Among 12 crystals of four elements, a crystal is sought whose minimum direct gap is 2.521 eV ± 0.200 eV. Candidates are calculated one by one with r2SCAN in VASP 6.6.1. The atomic positions and cell shapes come from an earlier relaxation with PBE.

For every candidate the mean atomic mass is available in advance:

| candidate | structure | mean atomic mass (u) |
|---|---|---|
| YSc2GaN4 | R3m | 38.1 |
| YScSi2O7 | C2 | 27.5 |
| K2SnPbCl6 | P4/mmm | 61.7 |
| GaPb3PO7 | P6_3mc | 69.5 |
| Na2TaNbO6 | Pmm2 | 41.6 |
| Hf2VAlO8 | I-4 | 46.9 |
| LiAgBrCl | P3m1 | 57.5 |
| SnPbTeSe | P1 | 133.1 |
| LuYAl2O6 | Pmma | 41.4 |
| ScTaPb2S6 | Fm-3m | 83.3 |
| Al3Ga2BN6 | P3m1 | 26.3 |
| SrTi2PbO6 | Fm-3m | 48.7 |

For crystals of four elements, earlier results indicate that the minimum direct gap is mostly smaller where the mean atomic mass is higher. The search uses this as a guide. Calculation begins with ScTaPb2S6, which gives 0.432 eV. The result falls short of the target. The next candidate has a lower mean atomic mass: Na2TaNbO6 (41.6 u), giving 2.571 eV. This crystal is the one sought, and the search ends after two runs.